### What biaxial strain in the (001) plane gives SiGeC (Imm2) the strain normal to the plane we want?

At which biaxial strain in the (001) plane does the strain normal to the plane of SiGeC (Imm2) reach −1.565 %, give or take 0.200 %? Calculations with PET-OMat-S in UPET can answer that. Results can be obtained for -2, -1, +1 and +2 % and nothing in between.

We start at −2 % and get 1.850 %. With the current value too high, we can use a simple physical fact. A crystal that is stretched in a plane usually gets thinner across it. Following this, the search moves to +1 % and obtains −0.813 %. Drawing a straight line through the last two results puts the target near +1.8 %. We take +2 %, the closest setting on offer, and get −1.626 %. This is close enough to the target of −1.565 %, and the search stops.